I looked for the strain along [11-20] under uniaxial stress at which the mean nearest-neighbour distance of AlGa2In3N6 (P3m1) hits 2.0070 Å (tolerance 0.0005 Å), using PBEsol in VASP. Runs are only available at -3, -1.5, 0, +1.5 and +3 %.

Starting at 0 %: 2.0033 Å. Since stretching a crystal usually moves its atoms apart and the value so far is too low, +1.5 % is the next setting to try. It gives 2.0050 Å. A straight line through the last two runs reaches the target at about +3.3 %. The nearest available setting is +3 %, which gives 2.0067 Å. Close enough to 2.0070 Å, so that ends the search after three runs.